Adjusting biaxial strain in the (10-10) plane to reach a target band gap in CsVBr3 (P6_3/mmc)

For CsVBr3 (P6_3/mmc), we look for the biaxial strain in the (10-10) plane that gives a band gap of 0.34 eV within 0.02 eV. The band gap is calculated with PBEsol, using the unnamed code. The available settings are 0, +1.5, +3 and +4.5 %. Values between them cannot be run.

The first run, at 0 %, gives 0.20 eV. The result of the first run, made at the edge of the range of settings, was below the target. This leaves settings on one side only. Of these, +3 % is run next, with the result 0.48 eV. The linear estimate from the last two runs is about +1.5 %. At +1.5 %, the nearest available setting, the result is 0.34 eV. The run at +1.5 % gives 0.34 eV and meets the target. In total, three runs were made.